Our aim is a maximum atomic spin moment of 1.670 μB for Fe5CoB6 (Amm2), within 0.010 μB. The setting to vary is the biaxial strain in the (100) plane, and each run is a PBE calculation in VASP. Runs can be done at 0, +1.2, +2.4 and +3.6 %, but not at any setting in between or beyond.

At 0 %, the first result is 1.460 μB. The first run used the setting at one end of the range, and its value came out too low. That leaves only settings on one side, so the next run uses +1.2 %. It gives 1.549 μB. A straight line through the last two runs reaches the target at about +2.8 %. The nearest available setting is +2.4 %, which gives 1.606 μB. Drawing a straight line through the last two points puts the target near +3.7 %, so we run at +3.6 %, the closest setting available, and get 1.670 μB. That meets the target of 1.670 μB. The search is complete after four runs.